**Screening of films with (11-20) faces for a target surface energy**

Among 13 films with (11-20) faces, a crystal with a surface energy of 0.767 J/m² ± 0.050 J/m² is sought. Candidates are calculated one by one with PET-MAD-S 1.6 in UPET.

The mean nearest-neighbour distance of each candidate, known from earlier calculations, is listed below.

```
candidate        crystal structure    film  mean nearest-neighbour distance (Å)
GaInN2(11-20)                  R3m  10.1 Å                                 1.96
Sn2SeS(11-20)                 R-3m   4.1 Å                                 2.66
ScGaN2(11-20)                 P3m1  10.1 Å                                 1.95
ZnHgS2(11-20)                 P3m1   7.9 Å                                 2.34
TiP(11-20)                P6_3/mmc   3.5 Å                                 2.39
AlIn2Sb3(11-20)               P3m1   4.5 Å                                 2.71
ZnCdTe2(11-20)                P3m1   6.6 Å                                 2.65
BaCd2TeC(11-20)               P3m1   4.4 Å                                 2.47
CaCdAsCl(11-20)              P-6m2   4.7 Å                                 2.62
In2PN(11-20)                  P3m1   3.9 Å                                 2.15
GaP(11-20)                wurtzite   7.8 Å                                 2.32
MgZnTe2(11-20)                P3m1  11.2 Å                                 2.66
Mg2ZnS3(11-20)               P-3m1   5.4 Å                                 2.47
```

Among films with (11-20) faces, a larger mean nearest-neighbour distance mostly goes with a lower surface energy, according to earlier results. The choice of the next candidate follows this trend.

GaInN2(11-20) is taken first. Result: 1.442 J/m². Too high. Moving to a larger mean nearest-neighbour distance, GaP(11-20) (2.32 Å) is calculated next and gives 0.791 J/m². With a deviation from 0.767 J/m² inside the tolerance, this crystal is the one sought.